Search over pressure for a given Grüneisen parameter of Al (fcc)

This search varies the pressure for Al (fcc). The target Grüneisen parameter is 1.972, within 0.020. Each run is a calculation with PBEsol in Quantum ESPRESSO. Only the settings 0, 2.5, 5 and 10 GPa can be computed.

The first run, at 0 GPa, gives 2.013.
The first run used a setting at one end of the range. Its value was too high. Only settings on one side remain. The next run uses 5 GPa. It gives 1.871.
From the last two runs, a straight line puts the target at about 1.4 GPa. At 2.5 GPa, the closest setting, the run gives 1.935.
The search ends without a match. The target 1.972 lies between the results for 0 GPa and 2.5 GPa. These are neighbouring settings. Both results miss the tolerance. Setting 2.5 GPa comes closest, at 1.935. Linear interpolation gives about 1.3 GPa.